Among 11 films with (010) faces, one with a minimum direct gap of 1.671 eV (tolerance 0.090 eV) is sought. Each candidate is calculated in turn at the LDA level in SIESTA. Values of mean nearest-neighbour distance for each candidate, from earlier calculations, are listed below.

| candidate | crystal structure | film | mean nearest-neighbour distance (Å) |
|---|---|---|---|
| Zr2SnO6(010) | – | 8 Å, Sn at the surface | 2.02 |
| ZrO2(010) | – | 8 Å, Zr at the surface | 2.01 |
| GeSnO4(010) | Cmmm | 10.0 Å | 1.94 |
| K2SCl2O5(010) | – | 11 Å, S at the surface | 1.79 |
| Zr2TiO6(010) | – | 8 Å, Ti at the surface | 1.94 |
| Zr2HfO6(010) | – | 8 Å, Hf at the surface | 2.00 |
| SrW2O6(010) | C2/m | 8.8 Å | 1.91 |
| K2PdO2(010) | Immm | 10.5 Å | 2.20 |
| HfO2(010) | P2_1/c | 5.2 Å | 1.95 |
| Pb2TeSe(010) | – | 8 Å, Se at the surface | 3.01 |
| Zr3Si3N6Cl2F4(010) | – | 7 Å, Cl at the surface | 1.80 |

For films with (010) faces, earlier results indicate that a larger mean nearest-neighbour distance mostly goes with a smaller minimum direct gap. The next candidate is chosen on this basis.

The search starts with GeSnO4(010), which gives 0.766 eV. The result falls short of the target. The next candidate has a smaller mean nearest-neighbour distance: K2SCl2O5(010) (1.79 Å), which gives 3.346 eV. Fitting a straight line to the last two points, the target corresponds to a mean nearest-neighbour distance near 1.89 Å. SrW2O6(010), at 1.91 Å, is the nearest candidate left and yields 1.630 eV. This meets the target of 1.671 eV, so the search ends with this crystal after three runs.